## The Young's modulus of crystals of space group C2/m that contain oxygen: a search for a set value

We search among 13 crystals of space group C2/m that contain oxygen for one with a Young's modulus of 38.66 GPa. A difference of 7.00 GPa is allowed. Each candidate is calculated in turn with PBEsol in the unnamed code.

For each candidate, earlier calculations provide the formation energy. The following table collects them.

```
candidate,formation energy (eV/atom)
Al2Ga2SnO8,-2.30
SrCa4O5,-2.98
Cd2Ag3BiO6,-0.69
Mg2V2O7,-2.59
Bi8TeSe3O8,-1.00
Ce3HfO8,-3.47
Ce3ZrO8,-3.47
SrCaO4,-1.99
Ce3TiO8,-3.26
Nb2Mn2O7,-2.19
TlCu7O4,-0.40
Ba2Nb2O7,-2.89
Ba2Ag2O3,-1.54
```

Earlier results for crystals of space group C2/m that contain oxygen show a pattern. Those with a higher formation energy mostly have a lower Young's modulus. We use this to choose the next candidate.

We begin with Ce3TiO8 and obtain 126.81 GPa.

Too high. We need a higher formation energy, so we take Nb2Mn2O7 (-2.19 eV/atom). It gives 45.46 GPa.

We have found a match. Nb2Mn2O7 gives 45.46 GPa.